Pressure required for a given band gap of Bi2Sb2Te3Se3 (Cm)

Calculations with r2SCAN+D4, carried out in VASP 6.6.1, are used to find the pressure that brings the band gap of Bi2Sb2Te3Se3 (Cm) to 0.392 eV, within 0.009 eV. Relaxed structures served as input, obtained beforehand with PBE+D3(BJ). Of all possible settings, only 0, 1.5, 3 and 4.5 GPa are covered by calculations.

Starting at 1.5 GPa yields 0.300 eV.

This is too low. A single run does not show which way to go, so a second run is made at 0 GPa. It gives 0.391 eV.

With that, the result lies within the tolerance, and the search stops after two runs.